**Finding the strain along [100] under uniaxial stress at which Al2SbAs (P-4m2) reaches a target band gap**

For Al2SbAs (P-4m2), the strain along [100] under uniaxial stress is sought at which the band gap equals 0.644 eV to within 0.020 eV. The runs use LDA in CP2K 2026.2. Calculations can be done at -3, -2, -1 and 0 % and at no other setting.

The first value, obtained at 0 %, is 0.808 eV. A value that is too high at the outermost setting leaves a single direction open. The search therefore continues with -1 % and obtains 0.753 eV. The last two runs, joined by a straight line, point to about -3.0 %. At -3 %, the nearest setting available, the result is 0.595 eV. A straight line through the last two runs reaches the target at about -2.4 %. The nearest setting available is -2 %, which gives 0.682 eV. No available setting meets the target. The target of 0.644 eV falls between the results of the neighbours -3 % and -2 %, neither of which is close enough, and the nearer one is -2 % at 0.682 eV. Linear interpolation places the target at about -2.4 %.